The mean nearest-neighbour distance of HfO2 (P4_2/nmc) as a function of biaxial strain in the (001) plane

At which biaxial strain in the (001) plane does the mean nearest-neighbour distance of HfO2 (P4_2/nmc) come to 2.083 Å, within 0.001 Å? We answer this with calculations using PBE in SIESTA. The settings available for the runs were -0.75, 0, +0.75 and +1.5 %, and no others.

The search begins at 0 %, with a result of 2.075 Å.

The value so far is too low. Since stretching a crystal usually moves its atoms apart, the next setting should lie on the side that corrects this, so we try +0.75 %, which gives 2.083 Å. Since the result now agrees with the target within the tolerance, no further runs are needed.